# Determination of the pressure that gave SiC (P6_3mc) the wanted density

Calculations with MACE-MPA-0 in MACE were run to find the pressure that brought the density of SiC (P6_3mc) to 3.221 g/cm³ within 0.010 g/cm³. Runs were restricted to 0, 5, 10 and 15 GPa.

Run one was done at 0 GPa and gave 3.146 g/cm³. It was known that pressure raises the density. As the current value was too low, the search moved to 10 GPa, which gave 3.283 g/cm³. A straight-line estimate through the last two results gave roughly 5.5 GPa. Rounded to the nearest available setting, 5 GPa, this yielded 3.217 g/cm³. This satisfied the target value, 3.221 g/cm³, within the tolerance. The search was stopped after three runs.